At which biaxial strain in the (0001) plane does the volume per atom of TaNb4P5 (P-6m2) come to 16.40 Å³, within 0.04 Å³? Calculations with PBE, run in VASP, are used to answer this. Runs are restricted to the settings -2, -1, 0, +1 and +2 %.

The search begins at 0 %, which gives 15.99 Å³.

So far the result is too low. It is known that stretching a crystal usually gives it more volume. The next setting was therefore +2 %, which gave 16.38 Å³. This result lies within the tolerance, so no further runs are needed. Total: two runs.